# Worked exercise: setting the Fermi velocity of MnFeNi2 (Pmmm) through the biaxial strain in the (100) plane

For MnFeNi2 (Pmmm), the question was which biaxial strain in the (100) plane would bring the Fermi velocity to 2.882 ×10⁵ m/s, within 0.020 ×10⁵ m/s. Runs with PBEsol in FLEUR were made to settle it. The structures used here had first been relaxed with a different method, PBE. Only -2, -1, 0, +1 and +2 % were open to calculation, so the answer had to be chosen from among these values.

We began at +1 % and obtained 3.035 ×10⁵ m/s. The value was too high. Since one run could not tell us the direction, we tried +2 % next and obtained 3.074 ×10⁵ m/s. Treating the last two results as lying on a straight line gave an estimate of about -2.9 %, so the next run was made at -2 %, yielding 2.751 ×10⁵ m/s. Drawing a straight line through the last two results, we estimated the target at about -0.4 %. We ran at 0 %, the nearest available setting, and obtained 2.975 ×10⁵ m/s. According to a straight line through the two latest points, the target lay near -0.8 %. A run at -1 %, as close to this as possible, gave 2.880 ×10⁵ m/s. The run at -1 % gave 2.880 ×10⁵ m/s, which was within the tolerance, so the search ended there.